## Volume per atom of FeNiPdPt (Pmmm) as a function of biaxial strain in the (010) plane

For FeNiPdPt (Pmmm), the biaxial strain in the (010) plane that gives a volume per atom of 12.93 Å³ within 0.01 Å³ is determined with EAM, using LAMMPS 22 Jul 2025. Only the settings -1.5, -0.75, 0, +0.75 and +1.5 % are available for runs.

A value of 12.87 Å³ results from the initial run at 0 %. The value obtained so far is too low. Since stretching a crystal usually gives it more volume, +0.75 % was run next, and 12.93 Å³ was obtained. The target of 12.93 Å³ is thereby met within the tolerance. No further runs are needed.